### Finding a suitable volume per atom among crystals of space group R-3m

The aim is to find, among 8 crystals of space group R-3m, a crystal with a volume per atom of 20.3 Å³, allowing 0.3 Å³. Calculations with PBE in the unnamed code are done for one candidate after another.

The following table gives the mean atomic mass, already available for all candidates.

| candidate | mean atomic mass (u) |
|---|---|
| Na3F2 | 21.39 |
| SrO | 51.81 |
| Zr2WGe2 | 102.31 |
| RbBr3 | 81.30 |
| MgO | 20.15 |
| Te3O7 | 49.48 |
| LiZn3F2 | 40.18 |
| Se2O | 57.98 |

The choice of candidates is guided by earlier results for crystals of space group R-3m, in which a higher mean atomic mass usually came with a larger volume per atom.

Starting with Te3O7, we obtain a volume per atom of 24.9 Å³. As the value is too high, the next candidate should have a lower mean atomic mass. For Na3F2, with 21.39 u, the calculation gives 17.2 Å³. Drawing a straight line through the two most recent results, the target corresponds to a mean atomic mass of roughly 32.70 u. Of the candidates left, LiZn3F2 (40.18 u) is nearest, and its result is 18.7 Å³. Taken together, the results so far and the rule that guided the search place the wanted crystal at a mean atomic mass between 40.18 u and 49.48 u. None of the untried candidates falls in that range, so the search ends here without a match. The closest result came from LiZn3F2, with 18.7 Å³.